### Search over strain along [11-20] under uniaxial stress for a set volume per atom in GaInSeS (R3m)

The aim is to find the strain along [11-20] under uniaxial stress at which the volume per atom of GaInSeS (R3m) reaches 26.15 Å³, to within 0.04 Å³. Calculations with MACE-MPA-0+D3(BJ) in MACE are used for this. The choice of setting is confined to -3, -1.5, 0, +1.5 and +3 %.

The first run, at +1.5 %, gives 26.36 Å³. So far the value is too high. It is known that stretching a crystal usually gives it more volume. Accordingly, −1.5 % is tried next and gives 25.92 Å³. A straight line through the last two runs reaches the target at about +0.1 %. The nearest available setting is 0 %, which gives 26.15 Å³. With 26.15 Å³ at 0 %, the target of 26.15 Å³ is reached after three runs.